We asked at which biaxial strain in the (001) plane the strain normal to the plane of Mg2Zn2TeSe3 (Fmm2) reaches -1.0 %, to within 0.2 %, and answered this with SevenNet-0 calculations in SevenNet. The setting can take only the values -1.5, -0.75, +0.75 and +1.5 %, and no other values were available for the calculations.

We started at -0.75 %, which gives 0.9 %. Our value is too high. We know that a crystal that is stretched in a plane usually gets thinner across it, so the next setting to try is +1.5 %, and it yields -1.9 %. Fitting a straight line to the last two points gives an estimate of about +0.78 %. The next run is at the nearest available setting, +0.75 %, and gives -0.9 %. With this, the target of -1.0 % is met within the tolerance, and the search is finished after three runs.